Among 11 crystals of space group R3m, which one has a mean nearest-neighbour distance equal to 2.16 Å, to within 0.02 Å? We answer this by calculating the mean nearest-neighbour distance of candidates in turn, using PET-OMAD-S in UPET. For every candidate the mean atomic mass is known beforehand, as listed here.

| candidate | mean atomic mass (u) |
|---|---|
| Zn3Hg2TeS4 | 85.3 |
| MgTiAu2Ge2 | 101.9 |
| LiGaO2 | 27.2 |
| SrZrO3 | 45.4 |
| Al2Ga3AsP4 | 46.2 |
| HfTaVC2 | 86.9 |
| AlN | 20.5 |
| AlGa3SbAsP2 | 61.8 |
| Zn4CdS5 | 53.4 |
| Si5C3 | 22.1 |
| HfTi4CN4 | 43.8 |

In earlier results for crystals of space group R3m, those with a higher mean atomic mass have mostly had a larger mean nearest-neighbour distance, so we choose candidates with this in mind.

1. Starting with Si5C3, the calculation gives 1.92 Å.
2. That is too low, so we turn to a crystal with a higher mean atomic mass: Al2Ga3AsP4, whose mean atomic mass is 46.2 u. It gives 2.37 Å.
3. From a linear estimate, a mean atomic mass of about 35.0 u should hit the target. Of the remaining crystals, LiGaO2 is closest at 27.2 u, and its result is 1.84 Å.
4. The straight line through the last pair of results reaches the target at a mean atomic mass of about 38.7 u. We therefore take HfTi4CN4, whose mean atomic mass is 43.8 u, and find 2.13 Å.
5. A linear estimate from the last two results points to a mean atomic mass of roughly 45.5 u. Among those not yet tried, SrZrO3 lies nearest with 45.4 u, and we obtain 2.15 Å.

This is the crystal we were looking for, so the search ends here.